The task is to find the strain along [0001] under uniaxial stress at which GaBSbP (P3m1) has a minimum direct gap of 0.705 eV, to within 0.020 eV. The calculations use PBEsol in VASP. We can only run the calculation at the following settings: -4.5, -3, -1.5 and 0 %.

We begin with 0 %, which gives 0.814 eV. The first run used a setting at one end of the range, and its value came out too high. That leaves only settings on one side, so the next run uses -3 %, which gives 0.582 eV.

The linear estimate from the two latest results is about -1.4 %. The closest setting to that is -1.5 %, which gives 0.701 eV. That is within the tolerance, and the search ends here.